To find the crystal among 14 crystals of space group P6_3/mmc whose maximum zone-centre phonon frequency without LO shift is 458 cm⁻¹, within 30 cm⁻¹, the candidates were calculated one by one with UPET 0.3.1 at the PET-OMat-S level.

The following table summarises the volume per atom of each candidate as known from earlier calculations.

\begin{tabular}{lr}
\hline
candidate & volume per atom (Å³) \\
\hline
CaCuAs & 20.2 \\
Zr2HfC & 18.5 \\
La2Ge & 28.4 \\
MgAu3 & 17.8 \\
LiTi2 & 16.3 \\
Zr2MoC & 16.4 \\
La2Pb & 33.2 \\
CrMoN2 & 9.1 \\
La2Sn & 32.1 \\
Au2B3 & 12.0 \\
MoN2 & 9.6 \\
ScAl3C3 & 11.7 \\
AlCuO2 & 10.2 \\
YAl3NiPd & 16.9 \\
\hline
\end{tabular}

Earlier results for crystals of space group P6_3/mmc show that those with a larger volume per atom mostly have a lower maximum zone-centre phonon frequency without LO shift, and this trend was used to guide the choice of candidates. The first calculation was done for Au2B3, and the result is 522 cm⁻¹. The result is too high, which points to a larger volume per atom. The next candidate is therefore LiTi2, with a volume per atom of 16.3 Å³, and it gives 451 cm⁻¹. This meets the target of 458 cm⁻¹ within the tolerance, so the search ends with this crystal after two runs.